# Crystals of space group P2 that contain oxygen: selection of a crystal with a given Young's modulus

A crystal with a Young's modulus of 177 GPa, within a tolerance of 4 GPa, is sought among 10 crystals of space group P2 that contain oxygen. Calculations are performed one crystal at a time, with PBEsol in the unnamed plane-wave code. The following values of volume per atom were taken from earlier calculations on the candidates.

| candidate | volume per atom (Å³) |
|---|---|
| MgHfTa2O8 | 11.51 |
| TaNbBi2O8 | 13.11 |
| GaCuW2O8 | 10.63 |
| TaNbIn2O8 | 12.06 |
| SiCO4 | 9.55 |
| Si3SnO8 | 8.70 |
| MgZrTa2O8 | 11.57 |
| MgTiTa2O8 | 10.93 |
| MgTa2SiO8 | 10.13 |
| HfSiO4 | 15.45 |

Earlier results for crystals of space group P2 that contain oxygen show that those with a larger volume per atom mostly have a lower Young's modulus. This is used to guide the choice of candidates.

The search begins with Si3SnO8, giving 383 GPa.

As the last result is too high, TaNbBi2O8, with a larger volume per atom (13.11 Å³), was calculated next and gave 148 GPa.

A straight line through the last two results put the target at a volume per atom of about 12.57 Å³. Of the remaining candidates, TaNbIn2O8 came nearest (12.06 Å³) and gave 180 GPa.

The result lies within the tolerance, and the crystal is taken as the one that was looked for.